Here the aim is to adjust the share of Pt replaced by Ir until the density of states near the Fermi level of Pt5SiSb (P4/mmm) comes within 0.007 states/eV per atom of 0.329 states/eV per atom. Each run is a calculation with LDA in VASP. The calculations can be carried out only at the following settings: 0, 5, 10 and 20 %.

The first run, at 20 %, gives 0.285 states/eV per atom.

With the first run at an end of the range and its result too low, the remaining candidates lie on one side. 5 % is run next and gives 0.369 states/eV per atom.

A straight line through the last two results reaches the target at about 12.1 %. The nearest available setting is 10 %, which gives 0.327 states/eV per atom.

The result meets the target of 0.329 states/eV per atom within the tolerance, and no further runs are needed.